Here is our question. Which of 9 crystals of four elements has an effective hole mass of 7.3 mₑ, within 0.1 mₑ? We calculate the effective hole mass for one candidate at a time, using TPSS in VASP. Before these calculations, the structures were relaxed. The method used for that step was PBEsol.

The next table shows one known value per candidate. It is the band gap, taken from earlier calculations.

| candidate | structure | band gap (eV) |
|---|---|---|
| Al3GaIn2P6 | P31m | 1.62 |
| Li2TaNbO6 | R-3 | 2.97 |
| Y3Sc2InN6 | Cm | 0.48 |
| LiNb2HO6 | R3 | 3.03 |
| K5PS4Cl2 | Amm2 | 3.09 |
| InBSbP | R3m | 0.46 |
| MgZn2In2O6 | R3m | 1.04 |
| Ca2TiGeN4 | I-4 | 3.00 |
| K3Mo2BrO7 | P6_3/mmc | 3.30 |

We can use earlier results for crystals of four elements. In these, a larger band gap usually comes with a larger effective hole mass. So the band gap helps us choose. Let us begin with Al3GaIn2P6. Its effective hole mass is 0.3 mₑ. This result is too low. So we pick a crystal with a larger band gap. We choose K3Mo2BrO7, whose band gap is 3.30 eV. It gives 7.3 mₑ. This is the crystal we were looking for. The search stops here.